Finding the strain along [1-100] under uniaxial stress that gives LiNO3 (R-3c) its wanted volume per atom

Which strain along [1-100] under uniaxial stress gives LiNO3 (R-3c) a volume per atom of 9.51 Å³, within 0.01 Å³, is the question here, and calculations with PBEsol in VASP settle it. Runs are available at 0, +0.5, +1 and +1.5 % and at no other settings.

The first run, at 0 %, gives 9.45 Å³. The current result is too low, and stretching a crystal usually gives it more volume. The next run therefore uses +1 % and yields 9.50 Å³. This meets the target of 9.51 Å³ within the tolerance, so no further runs are needed.